We have 11 films that contain nickel. We look for one with a maximum atomic spin moment of 2.85 μB, within 0.10 μB. Each candidate is calculated separately with PBE, using FLEUR. Structure relaxation was done earlier, with PBEsol.

From earlier calculations, each candidate has a known density of states near the Fermi level. The table gives them.

```
candidate       crystal structure                     film  DOS within 0.2 eV of the Fermi level (states/eV per atom)
NiPt(11-20)                  R-3m                    8.0 Å                                                       1.63
Mn2NiPd(110)                    –   8 Å, Mn at the surface                                                       0.55
Co2Ni3(111)                     –  10 Å, Co at the surface                                                       1.27
NiPt2(0001)                     –  13 Å, Pt at the surface                                                       1.38
MnInNi2(110)              Heusler                    8.4 Å                                                       0.68
FeNi3(111)             Cu3Au type                    8.1 Å                                                       0.80
NiPtRh(0001)                    –  13 Å, Rh at the surface                                                       1.30
NiPt3(001)                   C2/c                    8.9 Å                                                       1.66
Mn2Ni3Pd3(111)                  –   8 Å, Pd at the surface                                                       1.07
MnFe2Ni3(110)                   –  10 Å, Mn at the surface                                                       0.80
FeNi(110)                  P4/mmm                    8.8 Å                                                       0.85
```

To choose, we look at earlier results for films that contain nickel. There, a smaller maximum atomic spin moment mostly goes with a higher density of states near the Fermi level.

1. The first candidate is MnInNi2(110). Its maximum atomic spin moment comes out as 3.66 μB.
2. This is too high. So we pick a crystal with a higher density of states near the Fermi level: FeNi(110), with 0.85 states/eV per atom. It gives 2.92 μB.

So this is the crystal we wanted. The search took two runs.